Which of 9 crystals that contain gallium reaches a longitudinal speed of sound of 5.615 km/s? A deviation of up to 0.100 km/s is accepted. The candidates are calculated one after the other, using PBEsol in VASP 6.6.1. For each candidate, the volume per atom was calculated earlier. The table below collects these values.

| candidate | structure | volume per atom (Å³) |
|---|---|---|
| GaBiTeO6 | P312 | 12.883 |
| KNaAlGaTe4 | I222 | 29.482 |
| Ga3In2As4P | I-4m2 | 24.286 |
| GaIn3S4 | Pm | 22.238 |
| Al3GaSb4 | P-43m | 29.154 |
| NbGaFe2 | Heusler | 12.461 |
| Ga2InCuO4 | P-6m2 | 11.819 |
| Al2GaIn3As3P3 | Cm | 24.061 |
| LiGaS2 | I-42d | 19.696 |

For crystals that contain gallium, earlier results link the volume per atom to the longitudinal speed of sound. A larger volume per atom mostly means a lower longitudinal speed of sound. Candidates are chosen accordingly.

Run 1: Al2GaIn3As3P3. Result: 5.075 km/s. Too low. The next pick is GaIn3S4, whose volume per atom is smaller, at 22.238 Å³. It gives 3.541 km/s. GaIn3S4 did not bring the result closer. The volume per atom is only a rough guide. Since the value is too low, Ga2InCuO4 follows. Its volume per atom of 11.819 Å³ is smaller. The calculation gives 6.035 km/s. The last two results define a straight line. It reaches the target near a volume per atom of 13.574 Å³. GaBiTeO6 is the nearest candidate left, at 12.883 Å³. It gives 5.662 km/s. This crystal matches the target of 5.615 km/s. The search is complete after four runs.